The task is to find, among 10 crystals that contain magnesium, one with a volume per atom within 0.800 Å³ of 12.225 Å³. Each candidate requires a separate r2SCAN calculation in the unnamed code. The following table gives the known mean atomic mass of all candidates.

```
candidate	mean atomic mass (u)
MgAu2P (Cmcm)	112.3
La2MgHfO6 (R-3)	57.7
Mg6Se5S (P-62m)	47.7
MgTiTa2O8 (P2)	46.8
MgCdO2 (I-42d)	42.2
Mg3Te2Se (P3m1)	67.8
Li2MgHg (P4/mmm)	59.7
Mg2Ni3B (R-3m)	39.2
Mg2V2O7 (C2/m)	23.9
Mg2ZnHgTe4 (I-42m)	103.1
```

For crystals that contain magnesium, earlier results indicate that the volume per atom is mostly larger where the mean atomic mass is higher. The search uses this as a guide.

1. Run 1: Mg6Se5S, 20.070 Å³.
2. The result exceeds the target. The next candidate has a lower mean atomic mass: Mg2V2O7 (23.9 u), giving 12.043 Å³.

With this result the crystal matches the target of 12.225 Å³ within the tolerance, and the search stops.